## Search among films that contain indium for a target band gap

One candidate at a time, the band gap of 15 films that contain indium is calculated with LDA in VASP until one comes to 0.885 eV, within 0.070 eV.

Candidates and their mean nearest-neighbour distance, from prior calculations:

| candidate | crystal structure | film | mean nearest-neighbour distance (Å) |
|---|---|---|---|
| InPd3(111) | Cu3Au type | 4.5 Å | 2.7204 |
| MgAl2InSi2(100) | Pmn2_1 | 4.0 Å | 2.5239 |
| AgInTe2(110) | I-42d | 9.0 Å | 2.6948 |
| InNi(10-10) | P6/mmm | 14.8 Å | 2.5268 |
| AlInO3(11-20) | R3c | 5.1 Å | 1.8970 |
| InCuO2(11-20) | P6_3/mmc | 8.2 Å | 1.8744 |
| InAlN2(110) | I-42d | 8.2 Å | 1.9019 |
| InAg2(11-20) | R3m | 7.6 Å | 2.7529 |
| In5SbAs2P2(100) | I-4m2 | 4.3 Å | 2.5319 |
| GaInO3(0001) | R-3 | 18.6 Å | 1.9699 |
| In3SbAs2(010) | – | 9 Å, As at the surface | 2.8261 |
| In3AsP2(110) | – | 12 Å, As at the surface | 2.5178 |
| ScInCu2O4(11-20) | P-3m1 | 6.4 Å | 1.8536 |
| InCdAg(110) | Fmmm | 7.0 Å | 2.7947 |
| Al2In3AsP4(11-20) | R3m | 8.1 Å | 2.4120 |

The choice follows a trend seen in earlier results for films that contain indium: where the mean nearest-neighbour distance is larger, the band gap is mostly smaller.

First calculated: In3SbAs2(010), at 0.000 eV. The value is below the target, so In3AsP2(110) comes next. Its mean nearest-neighbour distance, 2.5178 Å, is smaller, and its result is 0.921 eV. This is the crystal sought, and the search ends.